At which strain along [010] under uniaxial stress does the uniaxial stress of WMoSe3S (Pm) reach 3.2 GPa, within 0.3 GPa? Calculations with MACE-MPA-0+D3(BJ) in MACE answer this. Values are available at -1.6, -0.8, +0.8 and +1.6 %. Other settings have no entries.

Run 1 is at -0.8 %. The result is -1.6 GPa. Because more stretching needs more tensile stress, a value that is too low calls for a move to +0.8 %. The run with +0.8 % gives 1.5 GPa. By a straight line through the last two points, the target lies at about +1.68 %. Nearest setting: +1.6 %. Result: 3.0 GPa. That is within the tolerance. In total the search took three runs.